### Adjustment of share of Zn replaced by Be to reach a prescribed shear modulus for ZnTe (zinc blende)

For ZnTe (zinc blende), the share of Zn replaced by Be giving a shear modulus of 31.1 GPa within 0.8 GPa is located with PET-OMAD-S calculations in UPET. Runs are restricted to 0, 25, 50, 75 and 100 %, and no other settings can be used.

Starting at 0 %, the result is 23.4 GPa. A result below the target was obtained at the very first setting, which lay at one end of the range. Only one direction was therefore left open, and 50 % was run next, giving 31.3 GPa. Since the target is reached within the tolerance, the search is complete.